### Screening crystals that contain yttrium by effective electron mass

Among 11 crystals that contain yttrium, the aim is to find one with an effective electron mass of 0.8 mₑ, within 0.1 mₑ, by calculating the effective electron mass with PBEsol in SIESTA for one candidate after another. Earlier calculations provide the minimum direct gap for every candidate, as collected in the following table.

\begin{tabular}{lrr}
\hline
candidate & structure & minimum direct gap (eV) \\
\hline
Y4SiO8 & C2/m & 3.5 \\
Y2ScAlO6 & R-3 & 4.4 \\
YNbO4 & Imm2 & 3.9 \\
La2YScO6 & P-3m1 & 1.9 \\
YInN2 & P3m1 & 0.7 \\
YScIn2N4 & I-4m2 & 1.1 \\
YScIn2O6 & P-3m1 & 2.1 \\
YAlO3 & R32 & 4.3 \\
Y2SeO2 & P-3m1 & 2.6 \\
LaYGa2O6 & P4/mmm & 3.5 \\
Y6ScInN8 & R-3m & 0.8 \\
\hline
\end{tabular}

Since earlier results for crystals that contain yttrium show a larger minimum direct gap mostly going with a larger effective electron mass, the candidates are chosen accordingly. First comes Y6ScInN8, with an effective electron mass of 0.3 mₑ. The value falls short, so the choice falls on a larger minimum direct gap: LaYGa2O6 (3.5 eV) yields 0.5 mₑ. Too low a result calls for a larger minimum direct gap, and Y2ScAlO6, with 4.4 eV, gives 0.8 mₑ. The target of 0.8 mₑ is met by Y2ScAlO6, which gives 0.8 mₑ.